This search covers 13 crystals that contain chlorine. The target is a volume per atom of 34.10 Å³, within 0.80 Å³. PET-OMat-S calculations in UPET 0.3.1 are run for one candidate at a time. Each candidate's mean atomic mass is already known. The table below shows these values.

```
candidate	structure	mean atomic mass (u)
CsCl	CsCl type	84
VClF2	P4/mmm	31
Cs2SnICl5	I4mm	77
CdHSCl	P6_3mc	45
CdCl2	rutile	61
Sr10As5Br4Cl	R-3m	80
Tl3SbCl6	Fm-3m	95
InCl	Cmcm	75
Mg2CdPI2Cl	P4/mmm	69
Cs2LiBiCl6	Fm-3m	69
RbKLiInCl6	F-43m	46
YBe2N2Cl	P-6m2	28
Li4AgCl5	Immm	31
```

For crystals that contain chlorine, earlier results link the mean atomic mass and the volume per atom. Where the mean atomic mass is higher, the volume per atom is mostly larger. This guides the selection.

We start with CsCl. The calculation gives 37.27 Å³. The target is lower than this result. A candidate with a lower mean atomic mass is therefore chosen. InCl, at 75 u, gives 31.17 Å³. From a linear estimate through the last two points, the target lies at a mean atomic mass of about 79 u. Sr10As5Br4Cl, at 80 u, comes closest and returns 33.56 Å³. The tolerance is met by this crystal. The search took three runs in total.